We look for a crystal with an ionisation energy of 8.0 eV, give or take 0.1 eV, among 10 sheets that contain zinc. The calculations use LDA in SIESTA and are done for one candidate at a time.

Earlier calculations give the mean nearest-neighbour distance of each candidate, listed in the table below.

| candidate | form | mean nearest-neighbour distance (Å) |
|---|---|---|
| Ta2ZnS4 | single layer | 2.4617 |
| ZnGeBr6 | single layer | 2.5115 |
| Zn3CdBr8 | single layer | 2.6008 |
| Zn3CdCl8 | 2 layers | 2.4609 |
| Zn3SiPb2Cl18 | single layer | 2.3826 |
| Zn3Si2PbCl18 | single layer | 2.3167 |
| Zn3NiBr8 | single layer | 2.5248 |
| ZnSnBr6 | single layer | 2.5929 |
| ZnSiCl6 | single layer | 2.2522 |
| ZnPbCl6 | single layer | 2.4536 |

Earlier calculations on sheets that contain zinc show that the ionisation energy mostly decreases as the mean nearest-neighbour distance increases. This rule, which we apply only to sheets that contain zinc, guides the choice.

1. Our first choice is Zn3CdBr8, which gives 6.9 eV.
2. Since the value is too low, we look for a smaller mean nearest-neighbour distance. ZnPbCl6, at 2.4536 Å, gives 8.0 eV.

This crystal meets the requirement, and we stop here after two runs.